This entry determines the pressure at which the volume per atom of Al2In2S3O3 (R3) reaches 14.63 Å³, within 0.09 Å³, using MACE-MPA-0 calculations in MACE 0.3.16. Calculations are available only at the following settings: 0, 5, 10 and 15 GPa.

The search begins at 5 GPa, with a result of 13.90 Å³.

The value so far is too low. Since pressure lowers the volume per atom, the next setting is 0 GPa, on the side this points to. It gives 14.62 Å³. With that, the result lies within the tolerance, and the search stops after two runs.